## Search among crystals of four elements for a target minimum direct gap

Candidates: 12 crystals of four elements. Wanted: a minimum direct gap of 2.2 eV, allowing 0.1 eV. Each is calculated in turn with r2SCAN in GPAW 26.7.0. Earlier calculations already give the mean nearest-neighbour distance of every candidate. Listed below.

\begin{tabular}{lr}
\hline
candidate & mean nearest-neighbour distance (Å) \\
\hline
In4TeSe2S (Fmm2) & 2.7950 \\
NaAs3H2O9 (P-1) & 1.5611 \\
LuAl2BiO6 (Fm-3m) & 2.0124 \\
LiAgGeS3 (P2\_1) & 2.2873 \\
SrLi3AlTe4 (P-43m) & 2.7794 \\
BaSrTi2O6 (Imm2) & 2.0680 \\
BePb2SeS2 (P3m1) & 2.4876 \\
LaLuAl2O6 (R32) & 1.9839 \\
GaCuSeS (Pmm2) & 2.3273 \\
TiZnCu2Se4 (I-42m) & 2.4199 \\
Al3In2As4P (Cm) & 2.4568 \\
Sc2TiPbO6 (R32) & 1.9698 \\
\hline
\end{tabular}

Earlier results for crystals of four elements show that those with a larger mean nearest-neighbour distance mostly have a smaller minimum direct gap. Used this to choose the next candidate.

Run 1: BePb2SeS2, with a minimum direct gap of 1.5 eV.

Too low, so next a crystal with a smaller mean nearest-neighbour distance: LiAgGeS3 (mean nearest-neighbour distance 2.2873 Å), which gives 2.1 eV.

Match found: this is the crystal that was looked for. Search closed.